Finding a crystal with a chosen band gap among crystals of space group P31m that contain arsenic

The search looks among 11 crystals of space group P31m that contain arsenic for one with a band gap of 0.923 eV, to within 0.050 eV. Candidates are calculated one after the other with HSE06@PBE in GPAW 26.7.0. The calculations start from structures that had already been relaxed with PBEsol. For each candidate, the mean atomic mass is already known:

```
candidate	mean atomic mass (u)
Ga5BAs6	67.41
AlGa5As6	68.76
Al3Ga3As5N	56.56
Al5GaAs6	54.51
Al5InAs6	58.27
Al6Sb3AsP2	55.34
Ga5InAs6	76.08
Rb3As5O9	45.59
Al6SbAs3P2	47.53
Al3Ga2BAs6	56.73
Al3In3SbAs3P2	69.49
```

Earlier results for crystals of space group P31m that contain arsenic show that those with a higher mean atomic mass mostly have a smaller band gap. This guides the choice of the next candidate.

The calculation for Rb3As5O9, the first candidate, gives 4.162 eV.

Too high, so Al3In3SbAs3P2 is tried next, with a higher mean atomic mass of 69.49 u. Its result is 1.483 eV.

A linear estimate places the target at a mean atomic mass of about 74.49 u. The nearest candidate still available is Ga5InAs6, with 76.08 u, and its result is 0.951 eV.

With this result the target is met, and the search among the crystals is complete.